Among 10 crystals that contain selenium, the workflow seeks one with a minimum direct gap within 0.10 eV of 1.62 eV, calculating the minimum direct gap with r2SCAN in VASP for one candidate at a time. All calculations use structures relaxed earlier with LDA. The following table gives the mean atomic mass of every candidate, known in advance.

| candidate | mean atomic mass (u) |
|---|---|
| CdSe (wurtzite) | 95.69 |
| WSeO6 (P4mm) | 44.85 |
| SiSe2O6 (P2_1/c) | 31.34 |
| Pb3TeSeS (P3m1) | 143.37 |
| PdPtSe2S2 (P2_1/c) | 87.26 |
| ZnPbTeSe (P3m1) | 119.79 |
| Cd4PbSeS4 (I-4m2) | 86.41 |
| K2Se (antifluorite) | 52.39 |
| PbSe (rock salt) | 143.09 |
| Sc2GeTe3Se (Imm2) | 89.19 |

In earlier results on crystals that contain selenium, mean atomic masses and minimum direct gaps mostly move in opposite directions, a higher mean atomic mass going with a smaller minimum direct gap. The search relies on this.

The search starts with K2Se, whose minimum direct gap comes out as 2.99 eV.

The result lies above the target, so the search moves to a higher mean atomic mass. PdPtSe2S2, at 87.26 u, gives 0.80 eV.

A straight line through the last two results puts the target at a mean atomic mass of about 74.20 u. Of the remaining candidates, Cd4PbSeS4 comes nearest (86.41 u) and gives 1.58 eV.

The crystal therefore meets the target 1.62 eV, which completes the search.